Take YCd3 (Fm-3m). We change its pressure until the change in volume per atom is -1.378 %, within 0.200 %. The calculations are PBEsol, done in VASP. The catch is that runs exist for 1, 2, 3 and 4 GPa and for nothing in between.

Start with 4 GPa. The value comes out at -4.922 %. At the extreme setting used first, the computed value is too low. The remaining settings lie on a single side, and 3 GPa is taken next. It gives -3.820 %. Draw a straight line through the last two runs. It hits the target at about 0.8 GPa. The nearest setting we can use is 1 GPa, and it gives -1.372 %. That result falls inside the tolerance. The search ends here, with three runs in total.